Which of the crystals that contain platinum has the wanted minimum direct gap

We search 14 crystals that contain platinum for a minimum direct gap of 0.63 eV, within 0.04 eV, calculating one candidate at a time with r2SCAN+rVV10 in VASP. All structures had been relaxed with r2SCAN+D3(BJ) before the properties were calculated with a different method. The table below gives the mean atomic mass of each candidate, which is already known.

```
candidate,mean atomic mass (u)
PtH12C12N2Cl4 (P-1),17
Pt2Sn2SeS7 (Cm),78
HfPtSe3S (P3m1),107
TiPtS4 (P2/m),62
PtSn2S6 (C2/m),69
Pt3SnSe8 (C2/m),111
PtSeS (P-3m1),102
ZrPtSe4 (P2/m),100
Pt3SnS8 (C2/m),80
HfPtSe4 (C2/m),115
PtSn2Se2S4 (C2/m),80
HfPt3Se5S3 (Pm),105
ZrPtSe2S2 (Pm),85
Pt2SnS6 (C2/m),78
```

Since earlier results for crystals that contain platinum show that a higher mean atomic mass mostly comes with a smaller minimum direct gap, we choose the next candidate with this in mind. Beginning with Pt3SnS8, we find a minimum direct gap of 1.47 eV. Since the result is above the target, we turn to a crystal with a higher mean atomic mass, namely HfPtSe4 (115 u). It gives 0.64 eV. This is the crystal we were looking for, so the search ends here after two runs.